# Search for a wanted band gap among crystals that contain lutetium

The goal is a band gap of 2.5 eV, within 0.2 eV, and the candidates are 12 crystals that contain lutetium. Calculations with r2SCAN in GPAW 26.7.0 are done for one candidate at a time. The calculations were performed on crystal structures previously relaxed with PBE. The known mean atomic mass of all candidates is listed below.

```json
[
  {"candidate": "Ba2LuNbO6", "structure": "Fm-3m", "mean atomic mass (u)": 63.85},
  {"candidate": "BaLuAl4Ge4", "structure": "P2/m", "mean atomic mass (u)": 71.07},
  {"candidate": "LuGa3O6", "structure": "Cm", "mean atomic mass (u)": 48.01},
  {"candidate": "LaLu2ScO6", "structure": "P3m1", "mean atomic mass (u)": 62.98},
  {"candidate": "NaLuO2", "structure": "I4_1/amd", "mean atomic mass (u)": 57.49},
  {"candidate": "LuAl2GaO6", "structure": "R3", "mean atomic mass (u)": 39.47},
  {"candidate": "Cs2NaLuCl6", "structure": "Fm-3m", "mean atomic mass (u)": 67.65},
  {"candidate": "LuScBi2O6", "structure": "P3m1", "mean atomic mass (u)": 73.39},
  {"candidate": "LuTl3", "structure": "Cu3Au type", "mean atomic mass (u)": 197.03},
  {"candidate": "LuAg2", "structure": "I4/mmm", "mean atomic mass (u)": 130.24},
  {"candidate": "LuTaO4", "structure": "Cmmm", "mean atomic mass (u)": 69.99},
  {"candidate": "CsLuS2", "structure": "R-3m", "mean atomic mass (u)": 93.00}
]
```

For crystals that contain lutetium, earlier results indicate that the band gap is mostly smaller where the mean atomic mass is higher. The choice of candidates follows this trend. The search begins with Cs2NaLuCl6. Its band gap is 6.0 eV. Since the value is too high, the next choice is LuAg2, with a higher mean atomic mass of 130.24 u. The result is 0.0 eV. A linear estimate from the last two results places the target near a mean atomic mass of 104.16 u. The closest remaining candidate is CsLuS2 (93.00 u), which gives 2.5 eV. The result lies within the tolerance, which makes this the crystal the search set out to find.